For AlGa2As3 (P3m1), I want to know at which biaxial strain in the (0001) plane the band gap equals 0.311 eV to within 0.020 eV. I run VASP with PBEsol at a series of settings to find out. My runs are restricted to -1.2, 0, +1.2 and +2.4 %.

At +1.2 % I get 0.484 eV. The value is too high so far. With only one point the direction is unknown, so next I calculated at −1.2 % and got 0.719 eV.

On a linear estimate through the last two runs, the target lies at about +3.0 %. I used +2.4 %, the nearest available, and obtained 0.320 eV. This meets the target within the tolerance, so I concluded the search after three runs.